## Target strain normal to the plane of GaSb (zinc blende): scan over biaxial strain in the (001) plane

The aim was to find the biaxial strain in the (001) plane at which the strain normal to the plane of GaSb (zinc blende) reached −1.1 %, within 0.2 %. This was answered with PBE+D3 calculations in VASP. Runs were possible only at the following settings: -2.4, -1.2, +1.2 and +2.4 %.

The run at −1.2 % came first and gave 1.1 %. So far the value had been too high. It is known that a crystal that is stretched in a plane usually gets thinner across it. On that basis +2.4 % was chosen next, and it gave −2.2 %. The last two runs, joined by a straight line, met the target near +1.2 %. The next run used +1.2 %, as near as was available, and gave −1.1 %. That met the target of −1.1 % within the tolerance, so the search stopped.